## Finding the pressure that gives LiInCuS3 (Imm2) a set volume per atom

We look for the pressure that brings the volume per atom of LiInCuS3 (Imm2) to 17.36 Å³, to within 0.08 Å³, with PBEsol calculations run in CP2K. Runs can be done only at 0, 1.5, 3, 4.5 and 6 GPa.

The first run, at 0 GPa, gives 18.58 Å³. The value so far is too high. Since pressure lowers the volume per atom, the next setting is 1.5 GPa, which gives 18.13 Å³.

A straight line through the last two results points to roughly 4.1 GPa. We take 4.5 GPa, the nearest setting available, and get 17.39 Å³. That meets the target 17.36 Å³ within the tolerance. Search complete after three runs.